The target is a volume per atom of 24.68 Å³ for Zr2HfO6 (C2), with a tolerance of 0.02 Å³, and the setting to be varied is the strain along [100] under uniaxial stress. The calculations are done with PBEsol in VASP 6.6.1. It should be kept in mind that the runs are restricted to the settings -2.4, -1.2, 0, +1.2 and +2.4 %.

As a starting point, a run at 0 % yields 24.83 Å³. So far the value is too high. Since stretching a crystal usually gives it more volume, the next setting should lie on the side that corrects this, and -1.2 % was chosen. It gave 24.77 Å³. By a linear estimate from the two most recent runs, the target lies at about -3.0 %. The calculation at the nearest available setting, -2.4 %, gives 24.68 Å³. With this result the target of 24.68 Å³ is met within the tolerance, and the search ends.

The following table gathers the runs described above and gives them in the order in which they were done.

```
strain (%),volume per atom (Å³)
0,24.83
-1.2,24.77
-2.4,24.68
```